### Finding the share of P replaced by N at which InP (zinc blende) reaches a wanted maximum zone-centre vibration frequency

At which share of P replaced by N does the maximum zone-centre vibration frequency of InP (zinc blende) reach 324.9 cm⁻¹, within 10.0 cm⁻¹? We answer this with PET-OMAD-S calculations in UPET 0.3.1. Runs can be performed at 0, 25, 50, 75 and 100 %, but not at any intermediate setting.

The first calculation, at 50 %, yields 470.6 cm⁻¹. This is too high, and one run does not show which way to go, so we try 100 %, which gives 557.2 cm⁻¹. The last step went the wrong way, so we try 0 %, on the other side, which gives 322.9 cm⁻¹. This lies within the tolerance, which completes the search. Interpolated between the runs, 324.9 cm⁻¹ is reached at roughly 0.7 %.